A lattice parameter a of 3.933 Å, within 0.003 Å, is targeted for La4Ni3O8 (I4/mmm) by varying the pressure. All runs were made in VASP 6.6.1 with r2SCAN. The available settings are limited to 0, 2, 4, 6 and 8 GPa.

The initial run was done at 2 GPa and yields 3.920 Å. The value so far is too low. Since pressure usually shortens the lattice parameters, the next run uses 0 GPa, which gives 3.934 Å. The result is close enough to the target of 3.933 Å, and two runs were needed in total. If the runs are interpolated, exactly 3.933 Å corresponds to about 0.14 GPa.